A screen of crystals with the half-Heusler structure for a chosen maximum zone-centre phonon frequency without LO shift

Among 9 crystals with the half-Heusler structure, we searched for one with a maximum zone-centre phonon frequency without LO shift of 289 cm⁻¹, within 3 cm⁻¹, calculating the maximum zone-centre phonon frequency without LO shift with PBE in ABINIT 10.8.3 for one candidate at a time. For each candidate, the bulk modulus had been obtained in earlier calculations. These values are shown below.

```
candidate  bulk modulus (GPa)
TiNiGe                 144.72
NaLiS                   32.91
ScNiSb                 104.74
NbFeSb                 165.32
ZrCoP                  166.47
ScPtSb                 112.69
TaFeSb                 174.00
AlInHg                  41.01
ScPdSb                  98.54
```

The selection relied on a trend observed earlier for crystals with the half-Heusler structure: where the bulk modulus was higher, the maximum zone-centre phonon frequency without LO shift was mostly higher as well.

The search started with ScNiSb and obtained 234 cm⁻¹.

As the result was too low, ZrCoP followed, with a higher bulk modulus of 166.47 GPa. It gave 288 cm⁻¹.

This crystal was accordingly the one sought, and no further candidates were examined after two runs.